# Screening crystals that contain gallium for a target maximum zone-centre phonon frequency without LO shift

We search 14 crystals that contain gallium for a maximum zone-centre phonon frequency without LO shift of 719 cm⁻¹, within 20 cm⁻¹. One candidate is calculated at a time, with PBE in VASP.

The mean atomic mass is already known for each candidate:

```
candidate,mean atomic mass (u)
GaAgSe2 (I-42d),83.88
ScGa2InS6 (P-3m1),49.16
LiGaO2 (Cmmm),27.17
Sc5GaN6 (C2/m),31.55
GaInSb2 (Pmc2_1),107.02
LiGa2Ag (Heusler),63.56
CaAl2GaAs (P3m1),47.74
ScGa2N3 (P6_3mc),37.74
AlGa3As2P2 (Cm),55.99
GaFe3 (Fm-3m),59.31
LiGaO2 (P3m1),27.17
Al4GaN5 (C2/m),24.77
AlGaIn2O6 (R3),42.23
SrGaGeH (P3m1),57.75
```

Earlier results for crystals that contain gallium show that those with a higher mean atomic mass mostly have a lower maximum zone-centre phonon frequency without LO shift. This guides the choice.

The first candidate is LiGa2Ag. Its maximum zone-centre phonon frequency without LO shift comes out as 272 cm⁻¹. The result is below the target. Next is LiGaO2 (Cmmm), whose mean atomic mass is lower, at 27.17 u. It gives 627 cm⁻¹. This falls short. The next candidate, Al4GaN5, has a lower mean atomic mass of 24.77 u. Its result is 722 cm⁻¹. This is the crystal the search looked for.